## Search over biaxial strain in the (001) plane for a chosen mean nearest-neighbour distance of CoNi2B3 (Amm2)

For CoNi2B3 (Amm2), the biaxial strain in the (001) plane is varied until the mean nearest-neighbour distance reaches 1.9337 Å within 0.0010 Å. All runs use SevenNet-l3i5 in SevenNet. The set of permitted settings is limited to 0, +1, +2 and +3 %.

The search starts at 0 %, where the result is 1.9459 Å. With the first run at an end of the range and its value too high, only one direction is left to explore. The workflow continues with +2 %: 1.9363 Å. The last two runs define a straight line that meets the target at about +2.5 %. The nearest possible setting, +3 %, yields 1.9315 Å. Between +2 % and +3 % the result passes the target of 1.9337 Å, but both values stay outside the tolerance and no further setting is available. The best result is 1.9315 Å, at +3 %. A straight line through the two results reaches the target at about +2.5 %.